Goal: a mean nearest-neighbour distance of 2.5212 Å ± 0.0008 Å for MoSe2 (P6_3/mmc), by varying the pressure. Calculations: PBE+D3(BJ), VASP 6.6.1. Only the settings 0, 1, 2 and 4 GPa are available for runs.

At 0 GPa: 2.5278 Å.

Because pressure usually brings the atoms closer together, a value that is too high calls for 1 GPa. Result: 2.5237 Å.

A straight line through the last two runs reaches the target near 1.6 GPa. The nearest available setting, 2 GPa, gives 2.5197 Å.

Between neighbouring settings 1 GPa and 2 GPa the result passes 2.5212 Å without coming within the tolerance. Best: 2 GPa, 2.5197 Å. Interpolated estimate: about 1.6 GPa.